The lattice parameter c of TiO2 (I4_1/amd) and the pressure needed to hit the target

I wanted to find the pressure at which TiO2 (I4_1/amd) has a lattice parameter c of 9.1590 Å (tolerance 0.0200 Å), so I ran LAMMPS with Buckingham at several settings. I can't choose the setting freely. The runs can be done at 0, 3, 6, 9 and 12 GPa and at no other values.

I began with 6 GPa, which gave 9.3628 Å. The value so far was too high. Since pressure usually shortens the lattice parameters, I knew which side to go to, and the next run at 12 GPa gave 9.1659 Å. That falls within the tolerance, so I did not need further runs. It took two runs in all.